We're looking among 8 crystals of space group Pm for one with a band gap of 2.39 eV, give or take 0.10 eV. Each candidate is calculated with RPBE in SIESTA 5.4.2, one after the other. One thing to keep in mind: the structures were relaxed beforehand with a different method, PBEsol. Here's the mean atomic mass of each candidate, known before we start.

| candidate | mean atomic mass (u) |
|---|---|
| YAl2GaO6 | 31 |
| ScAl2GaO6 | 26 |
| HfSi4GeN8 | 34 |
| Lu3YS3O3 | 76 |
| Al4Ga4As5N3 | 50 |
| Ni7PtSi6Ge2 | 57 |
| AlGa5P6 | 47 |
| Mo2Sn2N5F5 | 42 |

For crystals of space group Pm, the mean atomic mass and the band gap have mostly moved in opposite directions in earlier results: a higher mean atomic mass, a smaller band gap. That tells us where to look next.

1. First we calculate Al4Ga4As5N3. The result is 0.00 eV.
2. The result is below the target, so we pick a crystal with a lower mean atomic mass, namely ScAl2GaO6 at 26 u, and get 3.53 eV.
3. If we draw a straight line through the last two points, the target sits at a mean atomic mass near 34 u. The closest remaining candidate is HfSi4GeN8, at 34 u, which gives 2.80 eV.
4. Using a straight line through the two latest results, we'd want a mean atomic mass of about 38 u. Among those left, Mo2Sn2N5F5 is nearest at 42 u, and its result is 0.19 eV.

We've now done four runs, and it's worth stepping back. The pattern in the results, together with the search rule, points to a mean atomic mass between 34 u and 42 u. When we check the candidates we haven't run yet, none of them has a value there. So we stop here without a match, and the closest result remains 2.80 eV for HfSi4GeN8.